### Finding the crystal among crystals that contain selenium with the wanted minimum direct gap

Which of these 13 crystals that contain selenium has a minimum direct gap of 1.81 eV, within 0.07 eV? We calculate the minimum direct gap one candidate at a time with HSE06 in the unnamed plane-wave code. Before these calculations, we relaxed all structures with r2SCAN. Here is the mean atomic mass of each candidate, which we already know:

| candidate | mean atomic mass (u) |
|---|---|
| Zn5TeSe3S (Imm2) | 72.35 |
| Zn5Te4Se (R3m) | 91.63 |
| Zn2TeSe (I-42d) | 84.33 |
| Al2CuAsSe2 (I-4m2) | 58.40 |
| CdCu2SiSeS3 (Cm) | 55.34 |
| Cd3Se2S (C2/m) | 87.87 |
| LaInSe3 (Pnma) | 98.13 |
| Zn3Cd3Se2S4 (P3m1) | 68.30 |
| Cd4HgTe3Se2 (R3m) | 119.10 |
| Nb2Se5 (Pbam) | 82.95 |
| AlGaSe5 (I-4) | 70.22 |
| Mg2GaAgSe4 (I-42m) | 67.76 |
| Zn5Hg2Te6Se (Imm2) | 112.33 |

Previous calculations on crystals that contain selenium show a pattern: where the mean atomic mass is higher, the minimum direct gap is mostly smaller. This steers our choice. We began with Zn5Hg2Te6Se, whose minimum direct gap comes out at 1.28 eV. That is too low, so we moved to a crystal with a lower mean atomic mass: Zn5Te4Se, at 91.63 u. It gives 1.66 eV. Going by a linear estimate from the last two results, the target lies at a mean atomic mass of about 83.46 u. The best match left is Nb2Se5 at 82.95 u, giving 0.50 eV. The result for Nb2Se5 moved away from the target, against the rule of thumb, so the mean atomic mass is not all that matters. We carry on with the search. To bring the value up to the target, we chose a crystal with a lower mean atomic mass, namely CdCu2SiSeS3 at 55.34 u. The result is 2.09 eV. Drawing a straight line through the two latest results, the target should sit at a mean atomic mass of roughly 60.20 u. Among those left, Al2CuAsSe2 is nearest at 58.40 u. Its result is 1.84 eV. This crystal meets the target of 1.81 eV, which completes the search.